Calculations with SevenNet-0 in SevenNet were used to find the share of Si replaced by Ge that brought the volume per atom of SiO2 (P6_3/mmc) to 17.29 Å³, within 0.20 Å³. Runs were possible only at 0, 25, 50, 75 and 100 %.

First run at 50 %: 19.13 Å³.

Since the value was too high and one run gave no direction, the next run was placed at 0 %. Result: 17.29 Å³.

That met the target within the tolerance. The search was closed after two runs.